The target is an in-plane stress of −3.567 GPa for HfSnO4 (Cmmm), within 0.400 GPa. The corresponding biaxial strain in the (001) plane is located by a sequence of r2SCAN calculations in VASP. Calculations can be carried out only at -1, -0.5, +0.5 and +1 %.

The initial run is made at +0.5 % and yields 1.848 GPa. The current value is too high. It is known that more stretching needs more tensile stress. The search therefore moves to −1 %, which yields −3.843 GPa. This value meets the target of −3.567 GPa within the tolerance, and no further run is needed.